We search for the strain along [0001] under uniaxial stress that brings the maximum zone-centre phonon frequency without LO shift of SiO2 (P3_121) to 1133.17 cm⁻¹, with a tolerance of 0.50 cm⁻¹. Each run uses PBE in VASP. The calculations can be set up for the following settings and no others: -3, -2, -1 and 0 %.

The search begins at 0 %, with a result of 1137.87 cm⁻¹. The first result, taken at an end of the range, was too high. This leaves only one direction open. Running with -1 % gives 1134.78 cm⁻¹. The step helped but was too small. At -2 % the result is 1132.12 cm⁻¹. No available setting meets the target of 1133.17 cm⁻¹. It lies between the results for the neighbouring settings -2 % and -1 %, but both miss the tolerance. The best of the two is -2 %, which gives 1132.12 cm⁻¹. Linear interpolation places the target near -1.6 %.

For reference, the runs described so far appear below in the order they were made.

\begin{tabular}{lr}
\hline
strain (\%) & max. phonon at Γ, no LO shift (cm⁻¹) \\
\hline
0 & 1137.87 \\
-1 & 1134.78 \\
-2 & 1132.12 \\
\hline
\end{tabular}